### Matching a set maximum zone-centre vibration frequency for CuI (zinc blende) by varying the share of I replaced by Cl

Runs with r2SCAN in VASP 6.6.1 are used to determine the share of I replaced by Cl at which CuI (zinc blende) has a maximum zone-centre vibration frequency of 206.07 cm⁻¹, within 5.00 cm⁻¹. Runs can be carried out at 0, 25, 50, 75 and 100 %, and nowhere in between.

The search begins at 0 %, which gives 144.98 cm⁻¹. With the first result too low at an end of the range, only one side of the settings was left to try. Setting 50 % came next and yielded 203.55 cm⁻¹. The result is within the tolerance, and no further runs are needed.